This entry seeks a crystal with a bulk modulus of 53 GPa, within 8 GPa, among 11 crystals of space group P4/mmm. Each candidate is calculated in turn with PBEsol, using the unnamed code. The table below lists the volume per atom for each candidate, taken from earlier calculations.

```
candidate  volume per atom (Å³)
ZrSiN2                   11.122
PdMoSi2                  13.730
Ca6GeSnO2                21.062
Ti3NbN4                   9.635
Al2CoPt                  12.836
TiNbPC                   12.939
SrCaTe2                  33.716
TiTaAl5Mo                15.582
Al3NiCu2                 12.451
Ta2NbMo3                 16.300
Ca2Cr2O5                 11.410
```

In earlier results for crystals of space group P4/mmm, those with a larger volume per atom have mostly shown a lower bulk modulus. The search makes use of this.

The first calculation, for Al2CoPt, yields 194 GPa.

The result exceeds the target. The next candidate is therefore Ca6GeSnO2, whose volume per atom is larger at 21.062 Å³, and it yields 62 GPa.

The value lies above the target, so SrCaTe2, whose volume per atom of 33.716 Å³ is larger, is calculated next, giving 38 GPa.

The volume per atom of the wanted crystal should lie between 21.062 Å³ and 33.716 Å³, on the evidence of the results so far and the rule behind the search. No untried candidate is to be found there, so the search stopped after three runs. The nearest result was 62 GPa, for Ca6GeSnO2.